Tuning the strain normal to the plane of TaNbCo6 (P4/mmm) by adjusting the biaxial strain in the (100) plane

We want to find the biaxial strain in the (100) plane at which TaNbCo6 (P4/mmm) has a strain normal to the plane of -1.251 %, allowing a tolerance of 0.200 %. The calculations use PBE in VASP 6.6.1. The calculations are restricted to the following settings: -2.4, -1.2, +1.2 and +2.4 %.

The initial setting is -1.2 %, and it gives 1.127 %. With the value too high, the choice of the next setting follows from the fact that a crystal that is stretched in a plane usually gets thinner across it. Accordingly, +2.4 % is tried next, and it yields -2.263 %.

From a straight line through the latest two values, the target falls at roughly +1.3 %. Running the nearest setting, +1.2 %, gives -1.124 %. The result is close enough to the target of -1.251 %, and the search stops after three runs.